Searching crystals of space group I4mm for a crystal of given formation energy

Goal: find, among 16 crystals of space group I4mm, one with a formation energy of -0.4301 eV/atom (±0.1000 eV/atom). Each candidate is calculated in turn with PBE in GPAW 26.7.0.

Earlier calculations give the mean nearest-neighbour distance of each candidate:

```
candidate   mean nearest-neighbour distance (Å)
LaAlPbO4                                   2.12
Li3Be4AgP4                                 2.35
BaNi2GeSn                                  2.63
FeCoPt                                     2.52
HfTaNbC3                                   2.24
ZrWO5                                      1.88
Cs2SnICl5                                  2.83
TiWO5                                      1.86
YScInN3                                    2.27
TiTaNbSi3                                  2.55
LaCo2SiGe                                  2.48
AlCuRu                                     2.56
MgPb2Te2Se                                 2.96
NaLaIrO4                                   2.08
SrLaAlO4                                   2.10
CdSnO2                                     2.19
```

Among crystals of space group I4mm, those with a larger mean nearest-neighbour distance have mostly had a higher formation energy in earlier results. That guides which candidate to try.

The first candidate is AlCuRu, with a formation energy of -0.1630 eV/atom. Above the target. A smaller mean nearest-neighbour distance is tried with FeCoPt (2.52 Å), which gives -0.0699 eV/atom. FeCoPt breaks the rule of thumb and moves away from the target. The mean nearest-neighbour distance isn't everything. Since the value is too high, the next candidate is Li3Be4AgP4, whose mean nearest-neighbour distance is smaller (2.35 Å). Result: -0.4659 eV/atom. That is the one, so no further candidates need to be checked.